We search for the biaxial strain in the (001) plane that brings the volume per atom of Al2SbAs (P-4m2) to 25.806 Å³ ± 0.060 Å³. All runs use rSCAN in VASP. Calculations can be done at -2, -1, 0, +1 and +2 % only.

First run: -2 %, giving 25.492 Å³.
The last result is too low, and stretching a crystal usually gives it more volume. The next setting is 0 %. It yields 26.064 Å³.
A linear estimate from the last two runs puts the target near -0.9 %. We run at -1 %, the closest setting, and get 25.782 Å³.
The result meets the target of 25.806 Å³ within the tolerance. The search ends after three runs.